To find, among 11 films with (11-20) faces that contain tellurium, the one with an ionisation energy of 4.111 eV, within 0.050 eV, I calculated the candidates one by one using PBE in GPAW.

Earlier calculations give the band gap for every candidate, and I have collected these in the following table.

| candidate | crystal structure | film | band gap (eV) |
|---|---|---|---|
| ZnCd2Te3(11-20) | P3m1 | 9.2 Å | 1.5 |
| MnCdTe2(11-20) | R3m | 6.9 Å | 0.3 |
| SnPbTeSe(11-20) | R3m | 8.9 Å | 0.8 |
| GeTe(11-20) | – | 13 Å, Ge at the surface | 0.7 |
| Ge2PbTe3(11-20) | – | 13 Å, Pb at the surface | 0.5 |
| SrCaTeS(11-20) | R3m | 8.8 Å | 2.0 |
| Ge2SnTe3(11-20) | – | 13 Å, Sn at the surface | 0.2 |
| Ge2SnTe2Se(11-20) | P3m1 | 8.5 Å | 0.7 |
| Hg2TeSe(11-20) | P3m1 | 4.6 Å | 1.5 |
| CdHgTeSe(11-20) | R3m | 6.8 Å | 1.1 |
| ZnBeTeS(11-20) | R3m | 3.9 Å | 3.1 |

In earlier results for films with (11-20) faces that contain tellurium, the ones with a larger band gap mostly have a higher ionisation energy too, so I picked candidates with that in mind.

I started with SnPbTeSe(11-20), whose ionisation energy came out at 4.618 eV. That is too high, so next I took a crystal with a smaller band gap: Ge2SnTe3(11-20), whose band gap is 0.2 eV. It gave 4.080 eV. That matches 4.111 eV, so this crystal is the one the search was after.